The target is a volume per atom of 9.263 Å³ (within 0.040 Å³) for Mg2TiGeO6 (R3). Calculations with r2SCAN in VASP 6.6.1 locate the required pressure. Within this study, simulations are restricted to 0, 5, 10, 15 and 20 GPa.

The first run, at 0 GPa, gives 9.964 Å³. Physical reasoning sets the next step: pressure lowers the volume per atom. As the value is too high, the search continues at 5 GPa and obtains 9.711 Å³. A straight line through the last two runs reaches the target near 13.9 GPa. The nearest available setting, 15 GPa, gives 9.290 Å³. Agreement with the target of 9.263 Å³ is within the tolerance, which concludes the search after three runs.

All runs described above are listed below in the order in which they were performed.

```
pressure (GPa)  volume per atom (Å³)
0                              9.964
5                              9.711
15                             9.290
```